**What biaxial strain in the (10-10) plane gives HfWN2 (P-3m1) the density we are after**

Our target is a density of 15.255 g/cm³ for HfWN2 (P-3m1), within 0.010 g/cm³, and the setting to vary is the biaxial strain in the (10-10) plane. Each run is a PBEsol calculation in VASP. The calculations can only be run at a fixed set of settings, however: -0.5, 0, +0.5 and +1 %.

Starting at 0 %, we obtain 15.160 g/cm³.

So far the value is too low. Since stretching a crystal usually lowers its density, the next setting to try is -0.5 %, which gives 15.252 g/cm³.

This falls within the tolerance of the target, and the search ends after two runs.